This section looks for a crystal among 11 germanium-doped crystals that contain boron whose substitution energy is 3.35 eV, give or take 0.20 eV. Candidates are calculated one by one with r2SCAN in VASP.

Each candidate's distance to the site's neighbours has been calculated before, and the values are gathered here.

| candidate | crystal structure | defect | mean distance to neighbours (Å) |
|---|---|---|---|
| AlBN2 | P3m1 | Ge-doped, cell of 36 atoms | 1.84 |
| SiB3 | Imma | Ge-doped, cell of 32 atoms | 2.11 |
| AlB2 | P6/mmm | Ge-doped, cell of 24 atoms | 2.46 |
| Al2BAs3 | P3m1 | Ge-doped, cell of 36 atoms | 2.61 |
| AlBSb2 | R3m | Ge-doped, cell of 28 atoms | 2.75 |
| B3PN2 | P3m1 | Ge-doped, cell of 24 atoms | 1.94 |
| B2PN | R3m | Ge-doped, cell of 52 atoms | 1.85 |
| CuBS2 | I-42d | Ge-doped, cell of 32 atoms | 2.35 |
| B3AsP2 | Pmm2 | Ge-doped, cell of 24 atoms | 2.27 |
| BPO4 | I-4 | Ge-doped, cell of 30 atoms | 1.90 |
| BPS4 | I-4 | Ge-doped, cell of 30 atoms | 2.37 |

The choice is guided by earlier results for germanium-doped crystals that contain boron: those whose distance to the site's neighbours is larger mostly have a substitution energy that is lower.

First up is Ge-doped BPO4, which gives 5.02 eV. The last result is too high, which points to a crystal with a larger distance to the site's neighbours. For Ge-doped SiB3, with 2.11 Å, we get 3.32 eV. So this crystal is the one sought, found in two runs.